Among 9 crystals that contain germanium, the search is for a crystal with a transverse speed of sound of 1.94 km/s, within 0.07 km/s, and the candidates are taken one by one and calculated with SevenNet-l3i5 using SevenNet.

Earlier calculations have already provided the volume per atom for every candidate, and these values are collected below.

<table>
<tr><th>candidate</th><th>volume per atom (Å³)</th></tr>
<tr><td>SiGeSnPbO8 (P2)</td><td>10.94</td></tr>
<tr><td>LuNbSiGeO8 (I-4m2)</td><td>11.55</td></tr>
<tr><td>HfSiGeSnO8 (Pmmm)</td><td>10.91</td></tr>
<tr><td>SiGePb2O8 (I-4)</td><td>11.57</td></tr>
<tr><td>Hf4SiGeN8 (C2/m)</td><td>12.02</td></tr>
<tr><td>Mn8Ru4SiGe3 (P-43m)</td><td>12.70</td></tr>
<tr><td>Hf3Co2Ge3 (Cmcm)</td><td>16.23</td></tr>
<tr><td>Fe3Rh3Si2Ge (P-6)</td><td>13.81</td></tr>
<tr><td>Mn8Ru4Si3Ge (P-43m)</td><td>12.35</td></tr>
</table>

For crystals that contain germanium, earlier results indicate that a larger volume per atom mostly comes with a lower transverse speed of sound. This relation is used to direct the search.

The search begins with Mn8Ru4SiGe3, whose transverse speed of sound comes out as 2.05 km/s. Because the value exceeds the target, Fe3Rh3Si2Ge is tried next, since its volume per atom of 13.81 Å³ is larger. It returns 2.23 km/s. This result for Fe3Rh3Si2Ge departs from the expected trend and moves away from the target, a sign that other factors besides the volume per atom play a part. The search is therefore continued. With the value too high, the next choice is Hf3Co2Ge3, which has a larger volume per atom of 16.23 Å³ and gives 1.97 km/s. With this result, the crystal in question is identified as the one that was sought, after three runs in total.